Here we have 15 films that contain lead, and we want the one whose ionisation energy is 5.673 eV, give or take 0.070 eV. The ionisation energy of each candidate gets calculated with LDA in CP2K 2026.2, one after the other. For the structures, we used ones already relaxed with PBE, a separate method from the one used here.

Here is the band gap for every candidate, taken from earlier calculations:

```
candidate         crystal structure    film  band gap (eV)
Si3PbC4(11-20)                 P3m1   8.1 Å            0.3
SiGe2Pb(010)                     Cm   4.2 Å            0.4
PbSeO3(001)                  P2_1/m   6.4 Å            3.6
PbS(10-10)                   P6_3mc   7.1 Å            0.7
Pb2SeS(110)                    P4mm   9.2 Å            0.8
CaAl2SiPb(11-20)               P3m1   8.7 Å            0.2
K2Pb2SbP(11-20)                P3m1   8.9 Å            0.4
SnPb4Se5(11-20)                R-3m   8.7 Å            0.8
ZrTiPb2O6(010)                 Amm2  12.0 Å            2.3
SiPbC2(11-20)                  P3m1   3.4 Å            0.7
TiSnPb2O6(010)                 Amm2   8.0 Å            2.1
CdPbTeSe(11-20)                 R3m   8.7 Å            1.5
MgPbSeS(11-20)                  R3m   4.0 Å            2.3
Ge3SnPb2(100)                 I-4m2   4.5 Å            0.4
Sn4PbSe5(100)                I4/mmm   4.3 Å            1.1
```

We can lean on earlier results here. For films that contain lead, a larger band gap mostly comes with a higher ionisation energy.

We start with Ge3SnPb2(100), whose ionisation energy comes out as 4.590 eV. The result lies below the target. The next candidate therefore has a larger band gap, namely TiSnPb2O6(010) at 2.1 eV, and gives 5.719 eV. Here we have it: this crystal is the one we wanted.